Of 13 crystals that contain cadmium, one with a band gap of 3.1 eV, within 0.2 eV, is sought. Each candidate is calculated in turn with HSE06+D3(BJ)-ATM in the unnamed code. Structural relaxation was done separately, with PBEsol. Each candidate, with its mean atomic mass, which is already known:

```
candidate,structure,mean atomic mass (u)
Mg3Zn2CdO6,P3m1,34.34
Cd5HgS6,P3m1,79.58
Cd5HgTe6,P3m1,127.35
CdCu2SnTe2S2,Fmm2,84.69
Zn3CdS4,Amm2,54.60
Zn3CdO4,Amm2,46.57
Ti2ZnCdO6,R3,36.95
MgZn2Cd3O6,P3m1,49.02
MgZnCdO3,P3m1,41.68
Zn3CdS2O2,Amm2,50.58
CdTiO3,R-3,41.65
Mg2ZnCdO4,C2/m,36.30
Cd6TeSeS4,P3m1,84.11
```

In earlier results for crystals that contain cadmium, the band gap is mostly smaller where the mean atomic mass is higher. This is used to select among the candidates. Run 1, Zn3CdO4: 1.9 eV. The result falls short of the target. Next: Mg2ZnCdO4, whose mean atomic mass is lower (36.30 u). Result: 2.4 eV. Below the target, so the choice moves to a lower mean atomic mass. Mg3Zn2CdO6 (34.34 u) gives 3.2 eV. The result matches the target 3.1 eV, so this is the crystal looked for. The search stops after three runs.